The question is which biaxial strain in the (0001) plane gives GaInAsP (R3m) a density of 4.85 g/cm³, to within 0.01 g/cm³, and it is answered by PBE calculations in ABINIT. Here the available settings are -1.5, -0.75, 0, +0.75 and +1.5 %, and results exist for no others.

The first run, at +0.75 %, gives 4.74 g/cm³. We know that stretching a crystal usually lowers its density. With the value so far too low, this tells us to continue with −0.75 %, and that run yields 4.85 g/cm³. The result agrees with 4.85 g/cm³ to within the tolerance, and no further runs are needed.